### Finding the right biaxial strain in the (001) plane for a chosen density in TiTaSiGe (Pmmm)

At which biaxial strain in the (001) plane does the density of TiTaSiGe (Pmmm) reach 8.699 g/cm³, to within 0.020 g/cm³? Calculations with r2SCAN in GPAW 26.7.0 can answer that. Here the choice is restricted: a run can be set up at -2, -1, 0, +1 and +2 %, but nowhere else.

A first calculation is made at +2 %. It returns 8.513 g/cm³. The result so far is too low, and physics points the way: stretching a crystal usually lowers its density. Moving accordingly to +1 % gives 8.605 g/cm³. A straight line through the last two runs reaches the target at about 0.0 %. The nearest available setting is 0 %, which gives 8.697 g/cm³. With that, the target of 8.699 g/cm³ is met within the tolerance after three runs.